Calculations with PET-OMat-S in UPET determine the thickness of a film with (11-20) faces at which the mean nearest-neighbour distance of NiTeSe (P3m1) comes to 2.364 Å, within 0.002 Å. Settings other than 3.7, 5.6, 7.4 and 9.3 Å are not available.

The search begins at 7.4 Å, giving 2.390 Å.

The value is too high. With only one run, the direction is unknown, so 3.7 Å is tried next and gives 2.365 Å. The target 2.364 Å is met within the tolerance, which ends the search after two runs.